## Elastic constant C12 as a criterion for choosing among crystals with the cubic Laves structure

For 11 crystals with the cubic Laves structure, the elastic constant C12 is not yet known. The crystal that reaches 139.78 GPa, within 5.00 GPa, is located by calculating the candidates successively with SevenNet-0 in SevenNet 0.13.0.

Earlier calculations provide the mean nearest-neighbour distance for every candidate. These values are given in the following table.

```
candidate  mean nearest-neighbour distance (Å)
NaAs2                                     3.05
NaSb2                                     3.37
LaAl2                                     3.04
ThNi2                                     2.73
KPb2                                      3.59
ZrCo2                                     2.59
ZrMn2                                     2.63
ScAl2                                     2.84
KSn2                                      3.45
MgRu2                                     2.73
NaBi2                                     3.52
```

Among crystals with the cubic Laves structure, a larger mean nearest-neighbour distance has generally gone together with a lower elastic constant C12 in earlier results, and the search makes use of this. NaAs2 is calculated first and gives 47.66 GPa. This is too low, so a crystal with a smaller mean nearest-neighbour distance is taken next: ZrCo2, whose mean nearest-neighbour distance is 2.59 Å. It gives 140.82 GPa. This crystal is the one sought, and the search concludes after two runs.